Task: find which of 10 crystals that contain molybdenum had a formation energy of -0.3934 eV/atom, within 0.0500 eV/atom. The formation energy was calculated with rVV10 in VASP, one candidate at a time. Known from previous calculations, the mean nearest-neighbour distance of the candidates was as follows.

```
candidate,structure,mean nearest-neighbour distance (Å)
WMoS4,P-6m2,2.4396
ReMoSe4,P-6m2,2.5704
WMoSe4,P-6m2,2.5769
MoTeO6,Pm,1.8495
TaMo2CN2,P-6m2,2.2208
W7Mo,P-4m2,2.6319
WMoO6,Amm2,1.8244
VMoS4,C2/m,2.3938
WMo3Se8,P-6m2,2.5754
PtMoTe2S2,P3m1,2.5737
```

Among crystals that contain molybdenum, a larger mean nearest-neighbour distance had mostly gone with a higher formation energy in earlier results. The search was steered by this.

The search began with WMo3Se8. Result: -0.5513 eV/atom.

Since the value was too low, the next candidate needed a larger mean nearest-neighbour distance. W7Mo, at 2.6319 Å, was run and gave 0.0929 eV/atom.

Result too high. Moved to a smaller mean nearest-neighbour distance with WMoSe4 (2.5769 Å): -0.5172 eV/atom.

The search ended without a match. The results so far and the rule guiding the search indicated that the wanted crystal should have a mean nearest-neighbour distance between 2.5769 Å and 2.6319 Å, but none of the untried candidates fell in that range. The closest result was that of WMoSe4, at -0.5172 eV/atom.